The task: find one of 14 crystals of two elements whose maximum zone-centre phonon frequency without LO shift is 174.4 cm⁻¹, within 10.0 cm⁻¹. We calculate candidates one by one with PBEsol in GPAW. We already know the mean nearest-neighbour distance of every candidate from earlier calculations. Here they are.

```
candidate    structure  mean nearest-neighbour distance (Å)
Si3As4           P-43m                                2.404
CuIr              R-3m                                2.617
ZrCu         CsCl type                                2.793
TaRh            P4/mmm                                2.775
HgTe            P6_3mc                                2.819
LaIn         CsCl type                                3.370
Al6Ag              R-3                                2.827
MnTe         rock salt                                2.789
NbW3        Cu3Au type                                2.856
SrCl2         fluorite                                2.989
AlB2            P6/mmm                                1.949
MgRu2      cubic Laves                                2.693
TiRh3       Cu3Au type                                2.693
WP             WC type                                2.449
```

Earlier results for crystals of two elements show that those with a larger mean nearest-neighbour distance mostly have a lower maximum zone-centre phonon frequency without LO shift. We use this to guide the choice.

Candidate one is TaRh. The calculation gives 201.1 cm⁻¹.

This is too high. So we pick a crystal with a larger mean nearest-neighbour distance: HgTe, with 2.819 Å. It gives 135.5 cm⁻¹.

The value falls short. We choose MnTe, whose mean nearest-neighbour distance of 2.789 Å is smaller. The calculation yields 168.4 cm⁻¹.

The answer is MnTe. It gives 168.4 cm⁻¹, after three runs in total.